**Al2Ni (C2/m): strain normal to the plane against biaxial strain in the (100) plane**

At which biaxial strain in the (100) plane does the strain normal to the plane of Al2Ni (C2/m) reach 1.052 %, to within 0.100 %? Calculations with EAM in LAMMPS answer this. Calculations are limited to -1.5, -0.75, +0.75 and +1.5 %.

Starting at +0.75 %, the value comes out at −0.503 %. So far the result is too low. It is known that a crystal that is stretched in a plane usually gets thinner across it. The search therefore moves to −0.75 %, which gives 0.519 %. A straight line through the last two runs reaches the target at about −1.53 %. The nearest available setting, −1.5 %, gives 1.046 %. That is within the tolerance, so the search ends here.